Here we ask which of 14 crystals of two elements comes within 20.00 GPa of an elastic constant C11 of 210.46 GPa. Calculations with LDA in the unnamed plane-wave code are run for one candidate after another. From earlier calculations, we already know the volume per atom of each candidate. The table below lists these values.

| candidate | structure | volume per atom (Å³) |
|---|---|---|
| MnFe | CsCl type | 10.30 |
| Mg2Sn | antifluorite | 24.66 |
| VB | rock salt | 9.32 |
| FePd | CsCl type | 13.02 |
| GaAs | wurtzite | 21.97 |
| ZnAg | P4/mmm | 14.56 |
| TaC | P-62m | 11.67 |
| WO3 | ReO3 type | 13.46 |
| WSi2 | I4/mmm | 13.14 |
| BN | P-6m2 | 8.66 |
| MoSn2 | P6_222 | 18.71 |
| GaN | P-6m2 | 12.69 |
| InP | wurtzite | 24.71 |
| Si11Ge | R3 | 19.85 |

Earlier results show that, for crystals of two elements, the elastic constant C11 is mostly lower where the volume per atom is larger. This is the rule we use to pick candidates.

Starting with WO3, we find an elastic constant C11 of 683.95 GPa. The value lies above the target, so we turn to Mg2Sn, whose volume per atom of 24.66 Å³ is larger. It comes out at 81.45 GPa. Drawing a straight line through the last two results, we expect the target near a volume per atom of 22.26 Å³. The closest remaining candidate is GaAs, at 21.97 Å³, which gives 141.19 GPa. A linear estimate from the last two results suggests a volume per atom of roughly 18.85 Å³. MoSn2, with 18.71 Å³, is the nearest candidate left, and its result is 250.96 GPa. Joining the last two results with a straight line points to a volume per atom of about 19.91 Å³. Among the remaining crystals, Si11Ge is closest with 19.85 Å³. It yields 188.11 GPa. After five runs, we have to stop here. The results and the search rule point to a volume per atom somewhere from 18.71 Å³ to 19.85 Å³, and no candidate we have not yet tried lies in that window. The nearest we came was Si11Ge's value of 188.11 GPa.